Finding the pressure that gives ZnFeCoSi (F-43m) a chosen Fermi velocity

The question now is at which pressure the Fermi velocity of ZnFeCoSi (F-43m) reaches 2.16 ×10⁵ m/s, to within 0.01 ×10⁵ m/s. I answer it with PBE calculations in FLEUR. Keep in mind that the only settings I am able to compute are 0, 3, 6 and 9 GPa.

The first run, at 0 GPa, gives 2.06 ×10⁵ m/s.

My first run used a setting at one end of the range, and the value came out too low. That leaves settings on one side only, so I try 6 GPa next, which gives 2.16 ×10⁵ m/s. This is close enough to the target of 2.16 ×10⁵ m/s, and the search ends after two runs.